Dependence of the uniaxial stress of HfNb2MoN4 (Cm) on strain along [001] under uniaxial stress

A search was made for the strain along [001] under uniaxial stress that brought the uniaxial stress of HfNb2MoN4 (Cm) to −5.0 GPa, within 0.6 GPa, using calculations with PET-MAD-S 1.6 in UPET. No settings other than -1.5, -0.75, +0.75 and +1.5 % could be used for the runs.

The initial setting was −0.75 %, for which −3.2 GPa was obtained.

The current value was too high, and because more stretching needs more tensile stress, the search turned to the side this implied. At −1.5 % the result was −6.3 GPa.

The target of −5.0 GPa lay between the results for the neighbouring settings −1.5 % and −0.75 %, but neither came within the tolerance. The closer of the two was −1.5 %, with −6.3 GPa. A straight-line interpolation between the two results placed the target at about −1.19 %.